This section determines the biaxial strain in the (10-10) plane at which the mean nearest-neighbour distance of NiPd (WC type) reaches 2.6133 Å, within 0.0020 Å, using PBEsol calculations in Quantum ESPRESSO. Calculations are available only at the settings 0, +0.75, +1.5 and +2.25 %.

The first run, at +2.25 %, gives 2.6239 Å.
The value obtained so far is too high. Since stretching a crystal usually moves its atoms apart, the next run uses +1.5 %, which gives 2.6121 Å.
After two runs, the search ends at +1.5 %, where the value of 2.6121 Å meets the target.
An interpolation between the runs gives about +1.576 % for a value of precisely 2.6133 Å.